To find the share of Ga replaced by Al that brings the lattice parameter b of Ga2AsP (P2_1/m) to 3.9236 Å (within 0.0010 Å), I ran a series of r2SCAN calculations in the unnamed code. Runs are only possible at 0, 25, 62.5, 75 and 100 %, so I'll stick to those.

At 25 % the first calculation gives 3.9292 Å.

This is above the target, but one run isn't enough to know where to go, so the second run was at 0 %, giving 3.9232 Å.

That meets the target within the tolerance, after two runs.

I'd expect exactly 3.9236 Å at around 1.7 %, interpolating between the runs.